This entry records a search for the biaxial strain in the (0001) plane at which W3MoS8 (P-6m2) attains a band gap of 0.67 eV to within 0.02 eV, using PBE+D3(BJ) in GPAW. Calculations for this entry are available only at -1.2, 0, +1.2 and +2.4 %.

At 0 %, the starting point, the calculation yields 0.81 eV. That is above the target, but one run alone does not reveal the direction to take. A second run at +1.2 % yields 0.67 eV. This meets the target of 0.67 eV within the tolerance, and the search is complete.